Matching a target minimum direct gap within crystals that contain tin

Among 14 crystals that contain tin, you look for a minimum direct gap of 3.23 eV, with a tolerance of 0.20 eV. The calculations run one by one in GPAW with GLLB-SC. The crystal structures were relaxed with PBE before these calculations.

You start from the known mean atomic masses of the candidates, listed below.

```
candidate,structure,mean atomic mass (u)
Sn2PbTe2Se,P2_1/m,129.8
Ge5SnN8,F-43m,42.4
ScSnSe2I,I-4m2,89.7
Ba2ZrSnO6,Fm-3m,58.1
Si7SnC8,P3m1,25.7
CaSnO3,cubic perovskite,41.4
ZrTiSn2O6,Pmm2,47.3
Si6Ge5Sn,Cm,54.2
ZnSnPb6Te8,P2/m,153.0
Si2Sn,C2/m,58.3
SnS2,P6_222,60.9
Si3Sn,Fmm2,50.7
SnO2,Pa-3,50.2
SnPbB12,P4/mmm,32.5
```

Earlier results for crystals that contain tin show that a higher mean atomic mass mostly goes with a smaller minimum direct gap. We use this to choose the next candidate.

1. You start with SnO2, which gives 2.36 eV.
2. Too low, so you choose SnPbB12, whose mean atomic mass is lower at 32.5 u. The calculation gives 1.39 eV.
3. SnPbB12 goes against the rule of thumb and takes the value further from the target. Clearly the mean atomic mass alone does not decide, and you carry on. Since the value falls short of the target, Si7SnC8 comes next, with a lower mean atomic mass of 25.7 u. It gives 3.10 eV.

With 3.10 eV, Si7SnC8 is close enough to 3.23 eV, and you stop after three runs.